## A target refractive index at 193 nm among crystals that contain selenium

The target is a refractive index at 193 nm of 1.348, with a tolerance of 0.060, among 14 crystals that contain selenium. Each candidate is calculated in turn with r2SCAN in VASP 6.6.1.

Earlier calculations give the band gap for every candidate, as listed here.

| candidate | structure | band gap (eV) |
|---|---|---|
| AlAgSe2 | I-42d | 1.777 |
| CuBSeS | P-4 | 1.841 |
| Sn3Te2Se | I4/mmm | 0.000 |
| CuSeCN | P6_3mc | 2.174 |
| Ag4TeSeS4 | Cm | 0.000 |
| Cu2HgSnSe4 | I-42m | 0.000 |
| Mg4Se3O | Pm-3m | 2.111 |
| MgAg2SnSe4 | I-4 | 0.739 |
| CdCu2GeSe4 | I-42m | 0.153 |
| Mg2Ag4GeSnSe8 | C2 | 0.839 |
| Cd3Te2Se | I4/mmm | 0.000 |
| ZnWSe4 | Pnc2 | 0.000 |
| CdWSe4 | Pnc2 | 0.000 |
| CdCu2SiSe4 | I-42m | 0.748 |

For crystals that contain selenium, earlier results suggest that the refractive index at 193 nm is mostly higher where the band gap is larger. Candidates are chosen with this in mind.

The search begins with AlAgSe2, which gives 2.488. Too high. The search turns to Sn3Te2Se, whose band gap of 0.000 eV is smaller, and finds 1.342. With this result, the search has found its crystal.